### Searching crystals that contain chlorine for a chosen Young's modulus

Here the task was to find, among 12 crystals that contain chlorine, a crystal with a Young's modulus of 56.0 GPa (tolerance 1.0 GPa). We worked through them one by one with PET-MAD-S 1.6 calculations in UPET 0.3.1.

The table below gave the volume per atom for every candidate, taken from earlier calculations.

| candidate | structure | volume per atom (Å³) |
|---|---|---|
| K5ICl4 | P4/mmm | 33.4 |
| CsNaCl2 | Cmcm | 30.7 |
| K2ZnCl2F2 | I4/mmm | 23.2 |
| Cu2ICl | P3m1 | 23.3 |
| LiCl | rock salt | 16.8 |
| NaCuICl | P4/mmm | 23.9 |
| Ba2AuClO2 | R-3m | 26.2 |
| Tl4Br3Cl | Cmmm | 31.2 |
| Na8Tl2Br2ClF7 | Pm | 18.0 |
| CsScCl3 | cubic perovskite | 27.0 |
| BaNa4S2Cl2 | P4/mmm | 29.8 |
| CsSnICl2 | P4/mmm | 38.9 |

Earlier results for crystals that contain chlorine showed that those with a larger volume per atom mostly had a lower Young's modulus. We used that to guide the choice.

First up was K2ZnCl2F2. Its Young's modulus was 29.6 GPa. Since the result was below the target, we moved to a smaller volume per atom and took LiCl (16.8 Å³), which gave 56.6 GPa. That result met the target, and we were done after two runs.